Using UPET with PET-OMat-S, we search for the share of Si replaced by Ge at which CoSi2 (fluorite) has a shear modulus of 45.0 GPa, to within 0.5 GPa. Runs can be done at 0, 25, 50, 75 and 100 %, but not at any setting in between or beyond.

The first run, at 25 %, gives 63.4 GPa. The value is above the target, but one run alone cannot tell us which way to move. A second run at 0 % gives 79.5 GPa. A linear estimate from the last two runs points to about 54 %. We use 50 %, the nearest setting we can run, and obtain 54.0 GPa.

From a straight line through the two latest results, the target should be reached at about 68 %. Running at 75 %, the nearest option, gives 46.0 GPa. The direction was right, but the step fell short. Continuing to 100 % gives 44.8 GPa. This result is close enough, so no further runs are needed. For exactly 45.0 GPa, interpolation between the runs gives a setting of about 95.8 %.

The table below lists every run described above, in the order in which they were made.

| share replaced (%) | shear modulus (GPa) |
|---|---|
| 25 | 63.4 |
| 0 | 79.5 |
| 50 | 54.0 |
| 75 | 46.0 |
| 100 | 44.8 |